We want to find the biaxial strain in the (001) plane that brings the density of Sr2HfTiO6 (Amm2) to 6.268 g/cm³, give or take 0.009 g/cm³, using r2SCAN in VASP. Runs can be done at -0.75, 0, +0.75 and +1.5 %, but not at any setting in between or beyond.

The search begins at 0 %, with a result of 6.331 g/cm³. Physics helps here: stretching a crystal usually lowers its density. As the current value is too high, we move to +0.75 %. The result is 6.270 g/cm³. This result is close enough, so no further runs are needed.